A wanted band gap for AlGaIn2O6 (P-6m2), reached by changing the biaxial strain in the (0001) plane

The band gap of AlGaIn2O6 (P-6m2) should reach 1.606 eV within 0.006 eV. The biaxial strain in the (0001) plane is varied to find the point. Method: PBEsol, program: CP2K 2026.2. The choice is limited to -0.5, 0, +0.5 and +1 %. Runs at other settings are not possible.

First setting 0 %. The value comes out as 1.567 eV.

This is too low. One run does not show which way to go, so a second run is made at +0.5 %. It gives 1.534 eV.

By a straight line through the last two results, the target lies near -0.59 %. -0.5 % is the closest setting available. It yields 1.607 eV.

This lies within the tolerance. The search ends.